## Finding a suitable formation energy among crystals of space group P3m1 that contain carbon

The question was which of 11 crystals of space group P3m1 that contain carbon would reach a formation energy of 0.5033 eV/atom, to within 0.0700 eV/atom. To answer it, the formation energy was calculated for one candidate after another with PBEsol, using VASP.

The table below lists the volume per atom of each candidate, taken from earlier calculations.

```
candidate  volume per atom (Å³)
Ti2NbSiC4                 12.44
Ti2NbCN2                   9.91
Ge4SnC                    20.91
Nb6WAs5C2                 15.15
TiTa4NbC6                 10.81
GeSnPb7C7                 19.46
Ta2VCN2                   10.17
HfTaC                     14.60
Ti2WCN2                    9.68
MoSi4C5                   10.83
Si5SnC6                   11.22
```

Among crystals of space group P3m1 that contain carbon, a larger volume per atom had mostly come with a higher formation energy in earlier results, so this trend was followed when picking candidates.

1. I started with HfTaC, which gave -0.6432 eV/atom.
2. This was too low, so a crystal with a larger volume per atom was chosen next: Ge4SnC, whose volume per atom was 20.91 Å³. It gave 0.5254 eV/atom.

This crystal was therefore the one sought, found after two runs.